We ask which of 8 crystals that contain niobium has a formation energy of -0.375 eV/atom, within 0.090 eV/atom. The formation energy is calculated with r2SCAN in VASP, one candidate at a time.

Each candidate's mean nearest-neighbour distance is known from earlier calculations. These values are shown below.

| candidate | structure | mean nearest-neighbour distance (Å) |
|---|---|---|
| HfNb2Mo3N6 | P3m1 | 2.2027 |
| NbAlPb2O6 | Fm-3m | 2.1036 |
| TaNbAs4 | P2/c | 2.6041 |
| HfNbW2Mo4 | P4/mmm | 2.7682 |
| Ta3NbW2C6 | P-62m | 2.2308 |
| NbRh6Mo | P-6m2 | 2.6967 |
| TaNbC2 | Cm | 2.2236 |
| Hf2NbPb3O9 | P4/mmm | 2.2016 |

The choice of candidates is guided by earlier results for crystals that contain niobium, in which a larger mean nearest-neighbour distance usually came with a higher formation energy.

We begin with TaNbAs4, for which the calculation gives -0.581 eV/atom. As the value is too low, the next candidate should have a larger mean nearest-neighbour distance. For NbRh6Mo, with 2.6967 Å, the calculation gives -0.422 eV/atom. That crystal meets the target within the tolerance, so the search concludes here, having taken two runs.